### Search for the biaxial strain in the (110) plane that gives ScVO4 (I4_1/amd) the wanted density

The aim is to find the biaxial strain in the (110) plane at which ScVO4 (I4_1/amd) has a density of 3.765 g/cm³ (within 0.009 g/cm³), using HSE06 calculations carried out with VASP. Runs are restricted to -3, -1.5, 0, +1.5 and +3 %.

The search begins at -1.5 %, where the result is 3.818 g/cm³. Because stretching a crystal usually lowers its density, a result that is too high points to +1.5 % as the next setting. That run gives 3.726 g/cm³. From a straight line through the two most recent results, the target should be met at roughly +0.2 %. At 0 %, the nearest available setting, the result is 3.771 g/cm³. This lies within the tolerance, so the search ends here.